For SiGe3O8 (Immm), we look for the pressure at which the change in volume per atom equals -0.557 % within a tolerance of 0.090 %. The answer is found by running PBEsol calculations in VASP at several settings. Runs can be carried out at 1.5, 3, 4.5 and 6 GPa and at no other settings.

The first run, at 3 GPa, gives -1.213 %. The result is too low, but one run cannot show which way the setting should change, so the next calculation is done at 6 GPa. It gives -2.335 %. According to a linear estimate based on the last two runs, the target is reached at about 1.2 GPa. The nearest available setting is 1.5 GPa, where the result is -0.618 %. The result falls within the tolerance around the target -0.557 %, which ended the search after three runs.

For reference, the following table gives each of these runs in the sequence in which they were performed.

| pressure (GPa) | change in volume (%) |
|---|---|
| 3 | -1.213 |
| 6 | -2.335 |
| 1.5 | -0.618 |